We want to find the share of Sn replaced by C at which TiFe2Sn (Heusler) has a volume per atom of 13.369 Å³, within 0.200 Å³. The runs are done with r2SCAN in the unnamed plane-wave code. Keep in mind that calculations are available only at 0, 25, 50, 75 and 100 %, so the answer has to be one of these settings.

A first run at 50 % gives 11.616 Å³.

Since the result lies below the target and a single run shows no trend, we add a run at 0 %. It gives 13.431 Å³. That is close enough to the target of 13.369 Å³, and the search ends after two runs.